For ZrTaSiGe (Pmm2), find the biaxial strain in the (010) plane at which the in-plane stress comes to 1.829 GPa within 0.200 GPa. Each run is a calculation with PBEsol in VASP. The setting must be one of -1, -0.5, +0.5 and +1 %, as no other runs are possible.

The first run, at −1 %, gives −1.819 GPa. Here the value is too low. It is known that more stretching needs more tensile stress, so +0.5 % is chosen next. The run gives 0.934 GPa. Next comes +1 %, the available setting nearest to +0.99 %, where a straight line through the last two runs reaches the target. It gives 1.815 GPa. The search therefore ends here, after three runs, with a result close enough to 1.829 GPa.